### Density of SrRuO3 (I4/mcm) tuned by biaxial strain in the (001) plane

The question was at which biaxial strain in the (001) plane the density of SrRuO3 (I4/mcm) came to 6.292 g/cm³, within 0.005 g/cm³. This was answered by MACE-MPA-0 calculations in MACE. The runs were limited to -1, -0.5, 0, +0.5 and +1 %. No other settings were possible.

First run at 0 %: 6.264 g/cm³. So far the result was too low. It is known that stretching a crystal usually lowers its density. On that basis −1 % was chosen next. It gave 6.314 g/cm³. Fitting a straight line to the last two runs gave about −0.56 %. The closest setting on hand, −0.5 %, was run next and gave 6.289 g/cm³. The search ended here, since the result was inside the tolerance. Total: three runs.

The full list of runs, in order of execution, is given below.

| strain (%) | density (g/cm³) |
|---|---|
| 0 | 6.264 |
| −1 | 6.314 |
| −0.5 | 6.289 |